### Search among crystals that contain oxygen for a crystal with a specified mean nearest-neighbour distance

To identify a crystal with a mean nearest-neighbour distance of 2.5569 Å (tolerance 0.0200 Å) among 10 crystals that contain oxygen, LDA calculations were run in Quantum ESPRESSO 7.5 for one candidate at a time.

The following table gives the mean atomic mass of each candidate, which was available beforehand.

| candidate | structure | mean atomic mass (u) |
|---|---|---|
| SnO2 | fluorite | 50.24 |
| PbO | rock salt | 111.60 |
| SiO2 | I-42d | 20.03 |
| CrHO2 | Cmcm | 21.25 |
| CdO | wurtzite | 64.20 |
| CdP2O6 | P-31m | 30.04 |
| Ba2SnO4 | I4/mmm | 65.34 |
| AlGaO3 | R3c | 28.94 |
| Ba2TaFeO6 | P4/mmm | 60.74 |
| Li2NbOsO6 | R3 | 39.30 |

Among crystals that contain oxygen, earlier results showed that the mean nearest-neighbour distance was mostly larger where the mean atomic mass was higher, and candidates were chosen accordingly. Starting with CdP2O6, we obtained 1.7602 Å. The value was below the target. A crystal with a higher mean atomic mass, PbO at 111.60 u, was calculated next and yielded 2.5600 Å. This value agreed with the target of 2.5569 Å within the tolerance, and the crystal was taken as the one sought.